Target transverse strain of NaYPd10 (P6/mmm): determination of the required strain along [0001] under uniaxial stress

Sought is the strain along [0001] under uniaxial stress at which NaYPd10 (P6/mmm) has a transverse strain of 0.26 %, within 0.05 %. Calculations with PBEsol in VASP are used. Results can be obtained at -1.6, -0.8, +0.8 and +1.6 % and at no intermediate or additional settings.

Starting at +1.6 %, the result is -0.47 %. It is known that a crystal that is stretched in one direction usually shrinks across it. With the current value too low, -0.8 % was therefore chosen next, and 0.26 % was obtained. With this, 0.26 % is matched within the tolerance after two runs, and the search is closed.